Objective: a volume per atom of 28.92 Å³ ± 0.40 Å³ among 10 crystals that contain nitrogen. Method: PBE+D3(BJ) in CP2K 2026.2, one candidate per run.

Candidates and their known mean atomic masses:

| candidate | mean atomic mass (u) |
|---|---|
| GaB3Sb2N2 (Cm) | 47 |
| AlGa2N3 (P3m1) | 35 |
| Al2GaN3 (Imm2) | 28 |
| Ba2BrN (R-3m) | 92 |
| In2AsN (P-4m2) | 80 |
| Al2GaB3P3N3 (P31m) | 24 |
| Na2LiN3O6 (Imm2) | 16 |
| Ga4PN3 (Pmm2) | 44 |
| AlB5Sb3N3 (C2) | 41 |
| BaSiN2 (R3m) | 48 |

Among crystals that contain nitrogen, a higher mean atomic mass has mostly gone with a larger volume per atom in earlier results, and the search uses this to choose the next candidate.

Starting with Na2LiN3O6, the calculated volume per atom is 12.46 Å³. Since the result is below target, In2AsN is chosen for its higher mean atomic mass of 80 u. It gives 21.65 Å³. The result is too low. Ba2BrN, with a higher mean atomic mass (92 u), follows and gives 29.07 Å³. That matches the target of 28.92 Å³, so this crystal is the one sought. The search is complete after three runs.